We run GPAW with PBEsol on Mn2Fe2Co10NiPd (I4/mmm) and change the biaxial strain in the (001) plane until the net spin moment per atom lands on 1.292 μB, within 0.007 μB. We can only run calculations at -2, -1, 0, +1 and +2 %, so those are the settings we have to work with.

We start at +1 % and get 1.348 μB. That is too high, and one run doesn't tell us which way to go, so we try +2 % next, which gives 1.362 μB. A straight line through our last two results says about -3.0 %. We pick -2 %, the setting nearest to it, and get 1.269 μB. Fitting a straight line to the last two results, we land at roughly -1.0 %. The closest setting is -1 %, and there we get 1.305 μB. We end up stuck between -2 % and -1 %. They are neighbours, and 1.292 μB lies between their results, yet neither is within the tolerance. -1 % comes closest with 1.305 μB. A straight line between the two puts the target at roughly -1.4 %.